In this exercise, we look for the strain along [110] under uniaxial stress at which Cu2ZnSnS4 (I-4) has a mean nearest-neighbour distance of 2.295 Å, to within 0.001 Å. The calculations use PBEsol in VASP. The available runs cover -3.6, -2.4, -1.2 and 0 %, and no other settings.

We start at 0 % and get 2.302 Å. We move to -1.2 %, since the value so far is too high and stretching a crystal usually moves its atoms apart. This run gives 2.299 Å.

Drawing a straight line through the last two results, we expect the target at about -2.8 %. We run at the closest available setting, -2.4 %, and get 2.295 Å. That meets the target of 2.295 Å within the tolerance, and the search ends.